The question is which of 8 crystals of space group I-4 that contain arsenic has a formation energy of -0.15 eV/atom, within 0.01 eV/atom. The formation energy is calculated for one candidate at a time with PBEsol in ABINIT.

Values of mean atomic mass, already available for each candidate, are as follows.

```
candidate	mean atomic mass (u)
Mg2HfSiAs4	69.4
BeSn2PbAs4	94.2
BeHgSn2As4	93.3
Ga4InAs5	76.8
BeCuSn2As4	76.2
ZnBeSn2As4	76.4
ScAsO4	30.6
Ga5Sb4As	91.1
```

Earlier results show a trend for crystals of space group I-4 that contain arsenic: those with a higher mean atomic mass mostly have a higher formation energy. Candidates are chosen with this in mind.

The first crystal taken up is BeHgSn2As4, and its formation energy is found to be -0.06 eV/atom. To bring the result down, a candidate with a lower mean atomic mass is needed. The next calculation is for Ga4InAs5, with a mean atomic mass of 76.8 u, and gives -0.29 eV/atom. A linear estimate through the last two points indicates a mean atomic mass of about 86.8 u for the target. The remaining candidate nearest to this is Ga5Sb4As, at 91.1 u, which gives -0.15 eV/atom. The target is met by Ga5Sb4As, with -0.15 eV/atom, after three runs.